## Matching a target effective electron mass within crystals that contain gallium

Among 13 crystals that contain gallium, you look for an effective electron mass of 0.409 mₑ, with a tolerance of 0.020 mₑ. The calculations run one by one in the unnamed code with r2SCAN+D3(BJ)-ATM. The table below lists the band gap of each candidate, taken from earlier calculations.

| candidate | structure | band gap (eV) |
|---|---|---|
| ScAlGa4N6 | Cm | 2.9 |
| NaMgGaO3 | C2/c | 3.0 |
| Ga3In5Te2Se2S4 | P3m1 | 0.4 |
| Sc3Al3GaIn4BN12 | P3 | 1.7 |
| GaInCu2O4 | C2/m | 0.9 |
| Ga4TeSe2S | Cm | 1.3 |
| AlGa2As2P | P3m1 | 1.5 |
| LuGaO3 | R-3c | 4.7 |
| GaInSe2 | R3m | 0.9 |
| GaTeCl | Pnnm | 2.6 |
| Ga3InTe2Se2 | P3m1 | 0.6 |
| Ga3InAs4 | P-43m | 0.6 |
| Al2GaIn2As5 | R3m | 0.7 |

For crystals that contain gallium, previous calculations show that band gap and effective electron mass mostly rise together. A larger band gap thus points to a larger effective electron mass, and we choose accordingly. For Ga4TeSe2S, the first candidate, you obtain 0.186 mₑ. Since the value falls short of the target, ScAlGa4N6 comes next, with a larger band gap of 2.9 eV. It gives 0.235 mₑ. To raise the value, you take LuGaO3, with a larger band gap (4.7 eV), and obtain 0.397 mₑ. The value is close enough to 0.409 mₑ, so this crystal is the answer.